Runs with PBEsol in VASP are used to pin down the share of N replaced by C at which the lattice parameter a of ZrHf3N4 (Pmmm) equals 3.2108 Å, to within 0.0010 Å. Only 0, 6.25, 12.5 and 25 % are on offer as run settings.

A first calculation at 0 % comes out at 3.1831 Å. Value too low on the first run, at the limit of the range. With only one side left to try, 6.25 % is the obvious next step. It returns 3.1894 Å. A straight line through the last two runs reaches the target at about 27.5 %. The nearest setting available is 25 %, which gives 3.2113 Å. That is within the tolerance of the target, so the search stops here after three runs.

Summary of the runs, in chronological order:

| share replaced (%) | a (Å) |
|---|---|
| 0 | 3.1831 |
| 6.25 | 3.1894 |
| 25 | 3.2113 |